# Search among crystals that contain aluminium for a set band gap

This memo tracks a search over 13 crystals that contain aluminium. Target band gap: 5.22 eV, within 0.10 eV. Runs use PBEsol+D3(BJ) in GPAW, one crystal at a time. Before these calculations, the structures were relaxed with PBE.

The table lists the known mean atomic mass of each candidate.

| candidate | structure | mean atomic mass (u) |
|---|---|---|
| AlP | wurtzite | 29 |
| NaAlSi2O6 | C2/c | 20 |
| Al2BiSb | I-42d | 96 |
| AlGa2In2Sb2As3 | Cm | 86 |
| AlGa2AsP2 | P3m1 | 51 |
| Al4B3P7 | Cm | 26 |
| GaAlAs2 | P-4m2 | 62 |
| AlGaIn2Se6 | R3 | 80 |
| AlGa2AsPN | C222_1 | 48 |
| Al7GaN8 | Pm | 23 |
| Zn2AlGa2InO8 | Cm | 39 |
| Al2SbAs2P | Imm2 | 59 |
| AlGa2BSb4 | Pm | 83 |

Earlier results on crystals that contain aluminium are used here. In that group, the band gap is mostly smaller where the mean atomic mass is higher. The first run is on Al7GaN8. It gives 3.65 eV. Too low. Next is a crystal with a lower mean atomic mass: NaAlSi2O6, at 20 u. It gives 5.16 eV. This is the crystal that was looked for. The search ends after two runs.